**Looking for a crystal with a chosen surface energy among films that contain selenium**

The question here was which of the 12 films that contain selenium reaches a surface energy of 0.901 J/m² to within 0.020 J/m². I used Stillinger-Weber in LAMMPS 22 Jul 2025 and calculated the candidates one after the other.

I started from earlier calculations of the mean nearest-neighbour distance, which I collected for all candidates in this table:

| candidate | crystal structure | film | mean nearest-neighbour distance (Å) |
|---|---|---|---|
| Zn2SeS(11-20) | P3m1 | 9.9 Å | 2.380 |
| Hg2TeSe(11-20) | R3m | 11.2 Å | 2.675 |
| HgSe(110) | zinc blende | 8.8 Å | 2.634 |
| Cd3SeS2(010) | Imm2 | 12.6 Å | 2.541 |
| Zn4CdSe5(11-20) | R3m | 8.1 Å | 2.467 |
| Cd5TeSe2S2(100) | Imm2 | 8.6 Å | 2.584 |
| Zn4CdSe4S(100) | Imm2 | 8.0 Å | 2.434 |
| Cd5Se2S3(11-20) | R3m | 8.5 Å | 2.544 |
| ZnHg2SeS2(11-20) | P3m1 | 10.4 Å | 2.469 |
| Cd2TeSe(010) | Pmn2_1 | 8.9 Å | 2.668 |
| Zn3Se2S(100) | Cmc2_1 | 5.9 Å | 2.393 |
| ZnCd2TeSe2(11-20) | P3m1 | 8.8 Å | 2.570 |

For films that contain selenium, earlier results suggest that the surface energy is mostly lower when the mean nearest-neighbour distance is larger. I used this rule to pick candidates.

I began the search with ZnHg2SeS2(11-20) and obtained 0.682 J/m². Because the result was too low, I looked for a smaller mean nearest-neighbour distance and chose Zn3Se2S(100) at 2.393 Å. I got 0.975 J/m². I drew a straight line through my last two results, which reaches the target at a mean nearest-neighbour distance of roughly 2.412 Å. I therefore chose Zn4CdSe4S(100), whose mean nearest-neighbour distance is 2.434 Å, and got 0.942 J/m². The straight line through the two most recent results meets the target at a mean nearest-neighbour distance of about 2.485 Å. The nearest candidate still left was Zn4CdSe5(11-20) (2.467 Å), which gave 0.891 J/m². That meets the target of 0.901 J/m² within the tolerance, so this is the crystal I wanted, found after four runs.